## Films with (10-10) faces and their ionisation energies: finding the one we needed

We had 8 films with (10-10) faces and wanted one with an ionisation energy of 5.6 eV, give or take 0.1 eV. Each candidate took its own PBE+D3(BJ) calculation in GPAW 26.7.0, one after the other. Before any of this, the crystal structures had been relaxed with PBE. Earlier calculations had already given us the band gap of all the candidates. They are listed here.

| candidate | crystal structure | film | band gap (eV) |
|---|---|---|---|
| LiZnSb(10-10) | P6_3mc | 15.5 Å | 0.3 |
| GeC(10-10) | wurtzite | 8.4 Å, H-capped | 2.7 |
| Mg2TeSe(10-10) | – | 7 Å, Se at the surface | 1.6 |
| InP(10-10) | wurtzite | 14.6 Å | 0.9 |
| MgTe(10-10) | wurtzite | 16.0 Å | 2.4 |
| ZnS(10-10) | – | 13 Å, S at the surface | 2.2 |
| GaP(10-10) | wurtzite | 13.5 Å | 1.4 |
| Zn4TeS3(10-10) | – | 13 Å, Te at the surface | 0.8 |

Earlier results for films with (10-10) faces showed that those with a larger band gap mostly had a higher ionisation energy. We used that to guide the choice. The first candidate was ZnS(10-10), and its ionisation energy came out as 6.0 eV. With the result above the target, we chose GaP(10-10), which had a smaller band gap at 1.4 eV, and got 5.3 eV. Joining the last two results with a straight line, we put the target at a band gap of roughly 1.7 eV. We took Mg2TeSe(10-10), the closest one left at 1.6 eV, and got 5.8 eV. Here is how this one ended. We were aiming for 5.6 eV, and by then the results and the search rule had narrowed the band gap to the range from 1.4 eV to 1.6 eV. None of the candidates still untried fell inside it, so the search stopped. The closest value came from Mg2TeSe(10-10), with 5.8 eV.